The search concerns Y2ScInN4 (C2/m): which strain along [001] under uniaxial stress gives a volume per atom of 13.228 Å³, within 0.020 Å³? It is carried out with PBEsol in the unnamed plane-wave code. No settings other than -2.4, -1.2, 0, +1.2 and +2.4 % are available for runs.

The first run is made at 0 %. Result: 13.071 Å³. So far the result is too low. It is known that stretching a crystal usually gives it more volume. The next setting was therefore +1.2 %, which gave 13.153 Å³. A linear estimate from the last two runs puts the target near +2.3 %. The closest setting available is +2.4 %, which gives 13.239 Å³. At +2.4 % the result, 13.239 Å³, meets the target. The search stops here.